# Setting the thickness of a film with (001) faces to hit a target electron affinity for RbBH4 (F-43m)

To find the thickness of a film with (001) faces that gives RbBH4 (F-43m) an electron affinity of 0.998 eV (within 0.004 eV), I ran the unnamed code with PBE at several settings. The calculations can only be done at 7, 10.4, 13.9 and 17.4 Å, so those are the values to pick from.

The starting point was 17.4 Å, which gave 0.910 eV.
My first run was at an end of the range. The value came out too low. That leaves settings on one side only, so I moved to 13.9 Å. It gives 0.924 eV.
The last step moved toward the target without reaching it. A run further along, at 10.4 Å, gave 0.948 eV.
Right direction, not far enough. I moved on to 7 Å, and got 0.997 eV.
This lies within the tolerance of the target. The search took four runs.